Calculations with PBEsol in VASP 6.6.1 serve to find the biaxial strain in the (001) plane that brings the mean nearest-neighbour distance of Si4Ge4SnC (Cm) to 2.2453 Å, to within 0.0010 Å. Calculations are available only at -0.8, 0, +0.8 and +1.6 %, so the answer must be chosen from these settings.

Starting at 0 % gives 2.2325 Å. The value so far is too low. Since stretching a crystal usually moves its atoms apart, the next run uses +0.8 %, which gives 2.2388 Å. From a linear estimate based on the last two runs, the target should lie near +1.63 %. The run at +1.6 %, the nearest available setting, gives 2.2452 Å. With this result inside the tolerance, the search stops.